At which biaxial strain in the (0001) plane does the strain normal to the plane of TaWSiC (R3m) reach 1.747 %, within 0.200 %? We answer this with PBE calculations in GPAW. The available settings are -2, -1, +1 and +2 %, and no others can be used for a run.

At +2 %, the starting point, the result is −2.418 %. So far the result is too low. We know that a crystal that is stretched in a plane usually gets thinner across it, and this tells us which side to move to. The next setting is +1 %, and it gives −1.161 %. Drawing a straight line through the last two points, we expect the target at about −1.3 %. At −1 %, the nearest setting we can use, the result is 1.195 %. We keep going the same way, to −2 %, and obtain 2.405 %. No available setting meets the target. The neighbouring settings −2 % and −1 % bracket 1.747 %, yet neither result is within the tolerance. We keep −1 % as the closest, with 1.195 %, and note that a straight line between the two results crosses 1.747 % at about −1.5 %.